At which biaxial strain in the (001) plane does CoNiW2 (Pmmm) reach a mean nearest-neighbour distance of 2.640 Å, within 0.001 Å? We determine this by PBE calculations with GPAW. In this protocol, the allowed settings are fixed to 0, +0.75, +1.5 and +2.25 %. Intermediate settings cannot be run.

We begin with 0 %, which yields 2.645 Å. Because the opening run was made at an extreme setting and already gave a value that is too high, the search can only move in one direction. We continue with +1.5 %, which yields 2.630 Å. A straight line through the two latest points gives about +0.50 %. We run the nearest available setting, +0.75 %, and get 2.640 Å. Since this value is within the tolerance, we stop here, after three runs.